**Adjusting pressure to bring Ba2NiMoSe6 (Fm-3m) to a target density**

Target for Ba2NiMoSe6 (Fm-3m): a density of 6.52 g/cm³, within 0.02 g/cm³. I vary the pressure and calculate each setting with PBEsol in VASP. I can only run the calculations at 0, 1.5, 3 and 6 GPa.

The first setting I try is 0 GPa. Result: 6.27 g/cm³. Pressure raises the density. With the current value too low, that points me to 1.5 GPa, and the run there gives 6.40 g/cm³. From a straight line through the last two runs the target should lie at about 2.9 GPa. At 3 GPa, the closest I can use, I get 6.52 g/cm³. 3 GPa meets the target: 6.52 g/cm³, after three runs.

Below is each run from the steps above, kept in the order I carried them out.

```
pressure (GPa)  density (g/cm³)
0                          6.27
1.5                        6.40
3                          6.52
```